The task is to find the biaxial strain in the (0001) plane at which NiCu (R-3m) has a Fermi velocity of 3.324 ×10⁵ m/s, within 0.020 ×10⁵ m/s, using LDA in CP2K 2026.2. All structures come from an earlier relaxation with PBEsol. Calculations are available only at the following settings: -2, -1, 0, +1 and +2 %.

A first run is made at -1 %. It gives 3.696 ×10⁵ m/s. Since the value is too high and its trend unknown, a second run is made at +1 %. It yields 3.447 ×10⁵ m/s.

Drawing a straight line through the last two results puts the target near +2.0 %. At +2 %, the nearest setting, the value is 3.336 ×10⁵ m/s. The target of 3.324 ×10⁵ m/s is thus met within the tolerance, and the search stops here.